For SnSiO4 (C2), the question is which strain along [001] under uniaxial stress brings the volume per atom to 17.969 Å³ within 0.020 Å³. Calculations with PBE in SIESTA were used to find out. Only a fixed set of settings was available for the calculations, namely 0, +1, +2 and +3 %, so the answer has to be one of these.

The search began with a run at 0 %, giving 17.638 Å³. It is known that stretching a crystal usually gives it more volume. As the result up to this point was too low, this pointed towards +2 %, which gave 17.866 Å³. The last two runs, joined by a straight line, point to about +2.9 %. At +3 %, the closest setting to that, the value is 17.968 Å³. The result is within the tolerance of the target, so the search finished after three runs.